Which of 8 crystals that contain phosphorus has an effective electron mass of 0.393 mₑ within 0.010 mₑ? Candidates are calculated one at a time with PBE+D3(BJ) in VASP. Structures: relaxed in advance with PBE, not with the method used for these values. Band gap for each candidate, from earlier calculations:

\begin{tabular}{lrr}
\hline
candidate & structure & band gap (eV) \\
\hline
Al3PN2 & Cmc2\_1 & 2.547 \\
K5Sr2P3 & Fmmm & 0.439 \\
Al2InP3 & P3m1 & 1.347 \\
MgGeAsP & I2\_12\_12\_1 & 1.048 \\
Al4AsP3 & R3m & 1.343 \\
AlInBAs2P & C222\_1 & 0.496 \\
Mg2Ge2AsP3 & C2 & 1.306 \\
Al5Sb2As2P & Cm & 0.993 \\
\hline
\end{tabular}

The choice of candidate follows a trend seen in earlier results for crystals that contain phosphorus. There, a larger band gap mostly comes with a larger effective electron mass. The first candidate is Al5Sb2As2P, with an effective electron mass of 0.364 mₑ. The last value is too low. Moving to a larger band gap, the next candidate is MgGeAsP, with 1.048 eV. It gives 0.106 mₑ. The value for MgGeAsP is further from the target than before, which the rule of thumb does not predict. Other factors besides the band gap apply, and the search proceeds. To raise the value, a crystal with a larger band gap is taken: Al3PN2, at 2.547 eV. Its result is 0.388 mₑ. This crystal meets the target of 0.393 mₑ within tolerance. The search ends after three runs.